### Finding the strain along [1-100] under uniaxial stress that gives Al4TeSe2S (P3m1) a chosen volume per atom

The question is: what strain along [1-100] under uniaxial stress brings the volume per atom of Al4TeSe2S (P3m1) to 25.279 Å³, to within 0.020 Å³? The calculations use PBE+D3(BJ) in VASP. Only the following settings can be used in a run: -1.6, -0.8, 0, +0.8 and +1.6 %.

We start at 0 %. The result is 25.152 Å³.

At this point the result is too low. It is known that stretching a crystal usually gives it more volume. Applying this, the next setting is +0.8 %, and the run gives 25.267 Å³. The value is close enough to the target of 25.279 Å³, so no further run is needed.